**Setting the biaxial strain in the (11-20) plane to reach a wanted density for Si2GeSn (P3m1)**

The task: find the biaxial strain in the (11-20) plane at which Si2GeSn (P3m1) has a density of 4.20 g/cm³, give or take 0.01 g/cm³. Each trial is an r2SCAN calculation run in VASP. Keep in mind that results can be obtained for 0, +0.8, +1.6 and +2.4 % only, so those are the settings we can check.

Our first try is at 0 %, and it comes out at 4.30 g/cm³. The value so far is too high. Since stretching a crystal usually lowers its density, the next setting should be +1.6 %. It gives 4.22 g/cm³. The direction was right, so we continue further, to +2.4 %. The result is 4.17 g/cm³. Here the search runs out of settings. Between the neighbours +1.6 % and +2.4 % the result passes through 4.20 g/cm³, but neither lands within the tolerance. We report +1.6 % as the closest, with 4.22 g/cm³, and note that a straight line between the two results meets the target at about +1.92 %.